We search 11 crystals of space group P3m1 for a crystal with a minimum direct gap of 2.434 eV, accepting deviations up to 0.070 eV. Each candidate is calculated separately with HSE06@PBE in GPAW. The geometries entering the calculations had been obtained earlier by relaxation with PBEsol.

To guide the search, we use the mean atomic mass, which is known for each candidate and is shown below.

| candidate | mean atomic mass (u) |
|---|---|
| Ga2B2PN3 | 29.3 |
| Ge2PbTe2Se | 114.4 |
| ZnCd2Se3 | 87.9 |
| AlGaB2N4 | 21.8 |
| Mg3Sn3SeS5 | 55.7 |
| Al2InAs2P | 58.3 |
| AlGa4InN6 | 42.1 |
| MgZn3Se4 | 67.0 |
| Zn3HgSe2S2 | 77.3 |
| Mg2AsI | 62.6 |
| NaLi5P2 | 15.0 |

In earlier results for crystals of space group P3m1, those with a higher mean atomic mass have mostly shown a smaller minimum direct gap, and the selection of candidates relies on this.

The first candidate is Ge2PbTe2Se, for which the minimum direct gap comes out as 0.800 eV. Because the last result is too low, we move to Mg2AsI, whose mean atomic mass of 62.6 u is lower. The calculation yields 2.418 eV. This lies within the tolerance around the target of 2.434 eV, so this crystal is the one sought, found after two runs.